Question: at which share of N replaced by C does the lattice parameter a of ZrN (rock salt) reach 4.604 Å, within 0.001 Å? Calculations with PET-OMat-S in UPET 0.3.1 answer it. Calculations can be done at 0, 6.25, 12.5 and 25 % and at no other settings.

A first run at 12.5 % yields 4.611 Å. Too high. One run gives no direction, so the second is at 25 %, giving 4.624 Å. A straight line through the two latest runs hits the target at about 5.8 %. At 6.25 %, the nearest available setting, the result is 4.603 Å. With this result inside the tolerance, the search is complete.